Search for a target band gap among crystals that contain tin

The aim is to find, among 12 crystals that contain tin, one with a band gap of 0.91 eV to within 0.08 eV. Candidates are calculated one after another using PBEsol+D3 in GPAW. The following table lists the volume per atom of each candidate, known from earlier calculations.

| candidate | volume per atom (Å³) |
|---|---|
| SnS2 (CdI2 type) | 21.71 |
| SnO2 (CdI2 type) | 13.01 |
| CdSnP2 (I-42d) | 24.40 |
| Ca3SnO (Pm-3m) | 21.37 |
| SiGe5Sn2 (P3m1) | 25.07 |
| SnO2 (rutile) | 12.01 |
| SrCaSn2O6 (P4/mmm) | 13.02 |
| SnSe2 (CdI2 type) | 24.54 |
| CaSnO3 (R-3) | 13.19 |
| Zn2GeSnAs4 (I-4) | 23.10 |
| SnC (zinc blende) | 15.71 |
| BaSnO3 (cubic perovskite) | 13.90 |

Among crystals that contain tin, a larger volume per atom has mostly gone with a smaller band gap in earlier results. The choice of candidate follows this. Calculation begins with SrCaSn2O6, which gives 1.73 eV. Too high a result leads to SnC, a candidate with a larger volume per atom (15.71 Å³). The calculation gives 0.85 eV. In total two runs were needed to find the crystal that was looked for.